For InAs (zinc blende) we ask which strain along [111] under uniaxial stress gives a mean nearest-neighbour distance of 2.6895 Å within 0.0008 Å. The answer comes from a series of PBE calculations carried out in CP2K 2026.2. We can only run the calculation at the following settings: -1, 0, +1 and +2 %.

Our first calculation is at 0 %. It gives 2.6867 Å. At this point the value is too low. Recall that stretching a crystal usually moves its atoms apart. Following this, we move to +1 %, which gives 2.6890 Å. This matches the target of 2.6895 Å within the tolerance, so the search stops after two runs.